**Finding the number of layers at which MoSe2 (P6_3/mmc) reaches a given band gap**

The task is to determine at which number of layers the band gap of MoSe2 (P6_3/mmc) comes to 1.567 eV within 0.030 eV. Each run is an MS2 calculation in VASP. We start from structures that had already been relaxed with PBE+D3(BJ). The setting cannot be varied freely here, because results can be obtained at 1, 2, 3 and 4 layers and at no other values.

At 2 layers, the starting point, the result is 1.221 eV.
Because the value is too low and one point fixes no direction, we take a second point at 4 layers, where we find 0.970 eV.
The last step went the wrong way, so we try 1 layer, on the other side. This gives 1.586 eV.
This falls within the tolerance, and with it the search ends after three runs in all.